How the biaxial strain in the (010) plane must be set to reach the wanted in-plane stress in TiAl4Mo (Amm2)

We seek the biaxial strain in the (010) plane at which TiAl4Mo (Amm2) has an in-plane stress of 2.96 GPa (tolerance 0.30 GPa). The in-plane stress is calculated with PET-OMat-S, using UPET. We may carry out runs at -2, -1, +1 and +2 % and at no intermediate or additional settings.

We start at -1 % and obtain -1.58 GPa. At present the value is too low. It is known that more stretching needs more tensile stress, so the search moves to +1 %. This gives 1.16 GPa. A straight line through the last two runs reaches the target at about +2.3 %. The nearest available setting is +2 %, which gives 2.87 GPa. That is close enough to the target, so we stop here.